## Adjustment of biaxial strain in its plane toward a set ionisation energy for BN (single layer)

The target was an ionisation energy of 6.17 eV for BN (single layer), within 0.01 eV, reached by varying the biaxial strain in its plane. The calculations used LDA in CP2K. Runs were possible only at 0, +1, +2 and +3 %.

At 0 %, the first run gave 6.13 eV. An initial value below the target, obtained at the limit of the range, left settings on only one side to try. Next was +1 %: 6.18 eV. This was close enough to 6.17 eV to end the search. In total it took two runs. The runs, interpolated, gave about +0.80 % as the setting for exactly 6.17 eV.